The target is a formation energy of -2.5109 eV/atom for SiGeO4 (P2), with a tolerance of 0.0400 eV/atom. The setting varied is the share of Ge replaced by Zr. Each run uses PBEsol in VASP. Only the settings 0, 33.3, 66.7 and 100 % were available for the runs.

The starting point is 0 %. It gives -2.2825 eV/atom.

Since the first setting lies at one end of the range, a result that is too high leaves only one side open. The search moves to 33.3 %. This run gives -2.5361 eV/atom.

The tolerance is met, and the search stops after two runs.

By interpolation, the setting for exactly -2.5109 eV/atom is about 30.0 %.